Finding the pressure that gives BP (wurtzite) a target lattice parameter c

Target: a lattice parameter c of 5.2343 Å for BP (wurtzite), within 0.0050 Å. I vary the pressure and calculate with PBEsol, using ABINIT. The available settings are 0, 1.5, 3 and 6 GPa, and nothing in between.

Starting point 0 GPa. Result: 5.2799 Å.

The value so far is too high. Since pressure usually shortens the lattice parameters, I moved to 3 GPa, which gave 5.2506 Å.

The last two points, joined by a straight line, put the target near 4.7 GPa. Closest available: 6 GPa. It gives 5.2233 Å.

I found no setting within the tolerance. Between the neighbours 3 GPa and 6 GPa the result passes 5.2343 Å, at about 4.8 GPa if I draw a straight line. The nearer of the two is 6 GPa, with 5.2233 Å.